A target transverse strain of -0.3 % for GePbC2 (P-4m2), within 0.1 %, is approached by varying the strain along [110] under uniaxial stress, with each run computed using PBEsol in Quantum ESPRESSO. Only the settings -2, -1, +1 and +2 % were accessible to the calculations.

The first run, at +2 %, gives -0.6 %.

The current value was too low. Given that a crystal that is stretched in one direction usually shrinks across it, a run at +1 % was carried out, and -0.3 % was found.

The target of -0.3 % is thus met within the tolerance, and no further runs were required.